This page records a search among 8 crystals that contain titanium for a formation energy of -1.8919 eV/atom (tolerance 0.1000 eV/atom). Calculations were done one by one with revPBE in SIESTA. The table below gives the volume per atom of each candidate, taken from earlier calculations.

```
candidate            volume per atom (Å³)
CaTi2O4 (Cmcm)                     11.156
Ti2SnPb3O9 (P4/mmm)                13.338
TiVGe4 (F222)                      16.062
TiAlCoIr (Pmmm)                    13.805
Ba2ZrTiO6 (Amm2)                   14.739
Ti3AlC (Pm-3m)                     14.849
Ti3NiSi8 (Cmmm)                    15.943
BaSr2Ti3O9 (Cmmm)                  12.725
```

In earlier results for crystals that contain titanium, the formation energy is mostly higher when the volume per atom is larger. This trend guides the choice.

1. I began with CaTi2O4 and got -2.8986 eV/atom.
2. That is too low, so next is a crystal with a larger volume per atom: Ti2SnPb3O9, with 13.338 Å³. It gives -1.9338 eV/atom.

This is the crystal I was looking for, so the search ends here.